Using VASP 6.6.1 with PBEsol, we searched for the strain along [100] under uniaxial stress that brought the volume per atom of Cd4HgTe5 (Imm2) to 34.45 Å³, within a tolerance of 0.01 Å³. Only the settings 0, +0.5, +1 and +1.5 % were available for the calculations.

The search began at +1 %, which gave 34.40 Å³. It is known that stretching a crystal usually gives it more volume. As the current value was too low, +1.5 % was tried next and yielded 34.45 Å³. With this value within the tolerance, the search ended.